Searching crystals that contain hafnium for a given minimum direct gap

Which of these 13 crystals that contain hafnium has a minimum direct gap of 1.24 eV, within 0.10 eV? The minimum direct gap is calculated with LDA in SIESTA, one candidate at a time.

Earlier calculations already give the formation energy for every candidate, as listed here.

```
candidate	structure	formation energy (eV/atom)
Zr3HfSe8	P-43m	-1.1497
HfSn3O8	P2/m	-2.5515
HfS3	P2_1/m	-1.5129
BaCaHf2O6	Pmm2	-3.8307
HfSnO4	P-4m2	-2.9002
HfSnSe2S2	P3m1	-1.0130
BaSrHfTiO6	F-43m	-3.7603
ZrHfGe2O8	I-4	-2.9735
ZrHfSi2O8	I-4	-3.5988
ZrHfO4	R-3m	-4.0431
Hf2In2O7	C2/m	-2.8247
ZrHfO4	P2_1/c	-3.9185
HfO2	P4_2/nmc	-3.9982
```

For crystals that contain hafnium, earlier results point to a simple pattern: the formation energy and the minimum direct gap tend to move in opposite directions. A higher formation energy mostly means a smaller minimum direct gap, and the choice follows from that. First up is ZrHfGe2O8, with a result of 4.01 eV. Too high. Moving to a higher formation energy, the next choice is HfSnSe2S2 (-1.0130 eV/atom), which yields 1.24 eV. That is close enough to 1.24 eV, which makes this the crystal the search was after.